Searching among crystals of space group P6/mmm for a given density of states near the Fermi level

Which of 10 crystals of space group P6/mmm has a density of states near the Fermi level of 0.655 states/eV per atom, to within 0.020 states/eV per atom? We calculate the density of states near the Fermi level with LDA in Quantum ESPRESSO 7.5, one candidate at a time. Before these calculations, the structures were relaxed with a different method, PBEsol. For every candidate the mean atomic mass is known beforehand, and we list it below.

| candidate | mean atomic mass (u) |
|---|---|
| CsC8 | 25.44 |
| ScB2 | 22.19 |
| CoSi2 | 38.37 |
| TaMo2B6 | 48.63 |
| LaIr3B2 | 122.86 |
| KC8 | 15.02 |
| AlB2 | 16.20 |
| RbC8 | 20.17 |
| LaRu3As2 | 98.66 |
| CaGe2 | 61.78 |

A useful guide comes from earlier results for crystals of space group P6/mmm. Those with a higher mean atomic mass mostly have a higher density of states near the Fermi level, so we pick candidates with this in mind. Starting with ScB2, we obtain 0.309 states/eV per atom. This is too low, so we turn to a crystal with a higher mean atomic mass: CaGe2, whose mean atomic mass is 61.78 u. It gives 0.386 states/eV per atom. The value lies below the target. Moving to a higher mean atomic mass, we calculate LaRu3As2, whose mean atomic mass is 98.66 u, and get 0.663 states/eV per atom. That is close enough to the target of 0.655 states/eV per atom, so this crystal is our answer.